Task: find the strain along [010] under uniaxial stress at which GdPd (Cmcm) has a volume per atom of 21.978 Å³ ± 0.004 Å³, using PBEsol in VASP 6.6.1. Runs can be done only at -1.5, -1, -0.5 and 0 %.

The run at -0.5 % comes first and returns 22.045 Å³.

The value so far is too high. Since stretching a crystal usually gives it more volume, the next setting is -1 %, which gives 22.003 Å³.

A straight line through the last two results points to roughly -1.30 %. We take -1.5 %, the nearest setting available, and get 21.976 Å³.

After three runs, the search ends at -1.5 % with 21.976 Å³, which meets the target of 21.978 Å³.